Which of 10 crystals that contain manganese reaches a density of 5.767 g/cm³, within 0.100 g/cm³, is settled by calculation. With PET-OMat-S in UPET, the candidates are treated one at a time.

The table below gives the mean atomic mass of each candidate, which is known beforehand.

| candidate | structure | mean atomic mass (u) |
|---|---|---|
| Mn3Fe5 | Cmm2 | 55.5 |
| Mn3Ga2Co6Sb | P-3m1 | 65.0 |
| MnAlBi2O6 | R3 | 59.6 |
| Hf3Mn | P4/mmm | 147.6 |
| MnFe3Ni2Pd2 | P4mm | 69.1 |
| MnCoRhGe | F-43m | 72.4 |
| MnNiPdGe | F-43m | 73.2 |
| K6MnCl8 | Fm-3m | 38.2 |
| MnCoAs | half-Heusler | 62.9 |
| MnNiP2 | P-3m1 | 43.9 |

For crystals that contain manganese, previous results indicate that the mean atomic mass and the density tend to rise together, those with a higher mean atomic mass mostly having a higher density. We use this to pick candidates.

The search starts with MnCoAs. Its density is 7.473 g/cm³.

Since the value is too high, the next candidate is K6MnCl8, with a lower mean atomic mass of 38.2 u. Its result is 1.927 g/cm³.

A straight line through the last two results puts the target at a mean atomic mass of about 55.3 u. Of the remaining candidates, Mn3Fe5 comes nearest, at 55.5 u, and it gives 8.182 g/cm³.

A linear estimate from the last two results places the target near a mean atomic mass of 48.8 u. The closest candidate left is MnNiP2, with 43.9 u. It yields 5.798 g/cm³.

This crystal is therefore the one we were looking for.